**The longitudinal speed of sound of crystals that contain nitrogen: a targeted screening**

The task is to find, among 11 crystals that contain nitrogen, a crystal with a longitudinal speed of sound of 6.7 km/s to within 0.1 km/s. Each candidate is calculated in turn with MACE-MPA-0 in MACE. The candidates and their known mean atomic mass are listed below.

| candidate | mean atomic mass (u) |
|---|---|
| Zr3Hf4N7 (R-3m) | 77.5 |
| B5P4N (R3m) | 19.2 |
| ZrSi3Ge2N8 (C2/m) | 30.9 |
| Sc4GaIn3N8 (Pm) | 44.1 |
| ZrRuN2 (P4/mmm) | 55.1 |
| AlIn5N6 (P31m) | 57.1 |
| Y6ScAlN8 (P2/m) | 44.8 |
| Zr2HfCN2 (P3m1) | 66.8 |
| Ge5SnN8 (I-4) | 42.4 |
| HfTi2N3 (I4/mmm) | 52.7 |
| Nb2V4N3 (C2/m) | 48.0 |

The choice of candidates was guided by earlier results for crystals that contain nitrogen, in which a higher mean atomic mass mostly came with a lower longitudinal speed of sound.

Starting with HfTi2N3, the calculated longitudinal speed of sound is 7.3 km/s. With the result too high, the search moves to AlIn5N6, whose mean atomic mass of 57.1 u is higher, and obtains 5.7 km/s. From the last two results, a linear estimate suggests a mean atomic mass of about 54.4 u. Among the remaining crystals, ZrRuN2 (55.1 u) lies nearest and gives 6.7 km/s. That places it within the tolerance, and the search concludes after three runs.